At which share of Pt replaced by Au does the density of Pt (fcc) come to 21.787 g/cm³, within 0.100 g/cm³? Calculations with LDA in SIESTA are used to answer this. Calculations are available only at the following settings: 0, 12.5, 50, 75 and 100 %.

At 100 %, the first run yields 19.437 g/cm³.

With the first value too low at an end of the available range, all remaining settings lie on one side of it. Next comes 75 %, at which the result is 20.138 g/cm³.

On a straight line through the two latest runs, the target falls at about 16 %. At 12.5 %, the nearest setting, the value is 21.787 g/cm³.

This is within the tolerance, and the search ends after three runs.

Below, the runs set out above are listed in full, in the order in which they were made.

```
share replaced (%)  density (g/cm³)
100                          19.437
75                           20.138
12.5                         21.787
```